# Finding the strain along [100] under uniaxial stress that gives SiGeO4 (Cmmm) a chosen minimum direct gap

The task is to find the strain along [100] under uniaxial stress at which the minimum direct gap of SiGeO4 (Cmmm) reaches 2.798 eV, within 0.007 eV. Calculations with PBEsol in GPAW 26.7.0 answer it. The search is limited to 0, +1, +2 and +3 %. Runs cannot be made at any other setting.

First run: at 0 %, the value is 2.898 eV.

The first run used the setting at one end of the range. Its value was too high. Only settings on one side remain. The next run uses +2 %. It gives 2.801 eV. With 2.801 eV at +2 %, the target of 2.798 eV is reached. That took two runs.